## Search over pressure for a chosen density of SiS2 (CdI2 type)

The aim is to find the pressure that brings the density of SiS2 (CdI2 type) to 3.07 g/cm³, with a tolerance of 0.02 g/cm³. Runs were done with r2SCAN+D3(BJ) in VASP. The available settings are limited to 0, 2, 4 and 8 GPa.

A first calculation was made at 8 GPa, giving 3.24 g/cm³. The value so far is too high. Since pressure raises the density, the next run uses 4 GPa, which gives 3.08 g/cm³. The target of 3.07 g/cm³ is thus met within tolerance, and the search stops here.